Locating the strain along [0001] under uniaxial stress at which InP (wurtzite) reached the desired volume per atom

The search concerned InP (wurtzite): at which strain along [0001] under uniaxial stress would its volume per atom be 26.00 Å³, within 0.03 Å³? It was carried out with r2SCAN in the unnamed code. No settings other than 0, +1.5, +3 and +4.5 % could be used for the runs.

The value obtained in the first run, at 0 %, was 25.76 Å³.

So far the result had been too low. It is known that stretching a crystal usually gives it more volume. The search therefore moved to +3 %, and this gave 26.21 Å³.

A linear estimate from the last two runs placed the target near +1.6 %. The run was made at the nearest available setting, +1.5 %, and gave 25.98 Å³.

It fell within the tolerance, so the search stopped at this point.